Finding a crystal with a chosen bulk modulus among crystals that contain magnesium

Among 12 crystals that contain magnesium, the aim is to find one whose bulk modulus is 43.57 GPa, within 6.00 GPa. Each candidate is calculated in turn with PBEsol using the unnamed plane-wave code. Earlier calculations give the formation energy of each candidate, as listed below.

| candidate | structure | formation energy (eV/atom) |
|---|---|---|
| MgMnF6 | Fm-3m | −2.79 |
| MgCr4CdSe8 | F-43m | −0.59 |
| Mg2NbO3 | P-3m1 | −2.42 |
| Mg6TeSe5 | C2/m | −1.17 |
| Mg3GaN | Pm-3m | −0.41 |
| Mg3Zn2HgO6 | C2 | −1.84 |
| Mg3Sn | P6_3/mmc | −0.14 |
| MgSiO3 | R3c | −2.72 |
| SrCaMg4Sb4 | P2/m | −0.74 |
| Mg2TiGeSe6 | R3 | −0.80 |
| La2MgHfO6 | R3 | −3.38 |
| CaMgZnO3 | P3m1 | −2.23 |

In earlier results for crystals that contain magnesium, formation energy and bulk modulus have mostly moved in opposite directions, a higher formation energy going with a lower bulk modulus. This helps decide which candidate to try. The search starts with Mg2NbO3, whose bulk modulus comes out as 200.58 GPa. To bring the value down, a crystal with a higher formation energy is chosen: Mg3Sn, at −0.14 eV/atom. It gives 43.99 GPa. The result for Mg3Sn, 43.99 GPa, meets the target, ending the search after two runs.